At which biaxial strain in the (0001) plane does the minimum direct gap of ZrS2 (CdI2 type) reach 1.32 eV, within 0.01 eV? Calculations with PBE+D3(BJ) in VASP answer this. Runs are possible only at 0, +0.5, +1 and +1.5 %.

The search starts at 0 % with a result of 1.42 eV. Result of the first run, at the edge of the range: too high. The search therefore moves to the only side left and runs +0.5 %, obtaining 1.38 eV.

The last step went the right way but not far enough, so the next run is at +1 %, further on. It gives 1.35 eV. The last two runs give a linear estimate of about +1.50 %, so the next run is at +1.5 %, the nearest available setting. It gives 1.32 eV. That is close enough to 1.32 eV, and no further runs are made.